Among 12 films with (110) faces, one with an electron affinity of 5.198 eV, within 0.100 eV, is sought. Each candidate gets its own PBEsol calculation in GPAW 26.7.0. From earlier calculations, mean nearest-neighbour distance for each candidate is as follows.

| candidate | crystal structure | film | mean nearest-neighbour distance (Å) |
|---|---|---|---|
| SiTe2(110) | I-42d | 11.1 Å | 2.4627 |
| CsI(110) | CsCl type | 12.7 Å | 3.8635 |
| SnS2(110) | I-42d | 11.7 Å | 2.3628 |
| Ga2GeS(110) | I-42d | 11.9 Å | 2.4145 |
| SrSe(110) | rock salt | 19.7 Å | 3.0528 |
| InP(110) | zinc blende | 8.3 Å | 2.5204 |
| BaSrTe2(110) | – | 10 Å, Sr at the surface | 3.2728 |
| GaCuTe2(110) | I-42d | 4.2 Å | 2.5255 |
| ZnTe(110) | zinc blende | 17.2 Å | 2.5985 |
| GaCuSe2(110) | I-42d | 5.9 Å | 2.3658 |
| BP(110) | zinc blende | 8.0 Å | 1.9213 |
| Rb2IBr(110) | P4/mmm | 7.1 Å | 3.4402 |

Guide for the choice: in earlier results for films with (110) faces, mean nearest-neighbour distance and electron affinity mostly move in opposite directions, a larger mean nearest-neighbour distance with a smaller electron affinity. The first candidate is SrSe(110). Its electron affinity comes out as 2.423 eV. Since the value is too low, BP(110) is tried next for its smaller mean nearest-neighbour distance of 1.9213 Å. It gives 5.228 eV. Found after two runs: this crystal is within the tolerance of the target value.